Films with (100) faces: locating a crystal with a prescribed ionisation energy

Among 12 films with (100) faces, the aim was to find one with an ionisation energy of 5.370 eV within 0.100 eV. The ionisation energy was calculated for one candidate at a time with LDA in Quantum ESPRESSO.

The table below gives the band gap for each candidate, as obtained in previous calculations.

```
candidate,crystal structure,film,band gap (eV)
SrTiO3(100),I4/mcm,10.9 Å,2.58
Zr2Hf3O10(100),–,"9 Å, Zr at the surface",2.99
ZrHfO4(100),Pmmn,5.3 Å,2.47
GaIn2P3(100),Imm2,6.0 Å,0.41
MgZnF4(100),Cmmm,6.5 Å,4.58
Sr2HfTiO6(100),I4/m,8.3 Å,3.05
Zn5TeS4(100),I-4m2,5.8 Å,1.16
SiSn(100),Pmma,"16.6 Å, H-capped",0.54
ZnGeN2(100),Pna2_1,13.5 Å,1.09
ZrTiO4(100),P2_1,4.8 Å,2.79
SiO2(100),P4_12_12,7.4 Å,5.62
Cd2SeS(100),Pmn2_1,6.3 Å,1.79
```

The choice was guided by earlier results for films with (100) faces, in which a larger band gap mostly went with a higher ionisation energy.

The initial candidate, Cd2SeS(100), gave an ionisation energy of 6.109 eV.

The next candidate, ZnGeN2(100), was chosen for its smaller band gap of 1.09 eV, because the previous value was too high. It gave 5.726 eV.

The straight line through the previous two results reached the target at a band gap of about 0.44 eV. Among those left, GaIn2P3(100) was nearest, at 0.41 eV, and its result was 5.414 eV.

This value agreed with the target of 5.370 eV within the tolerance, and the crystal was taken as the one sought.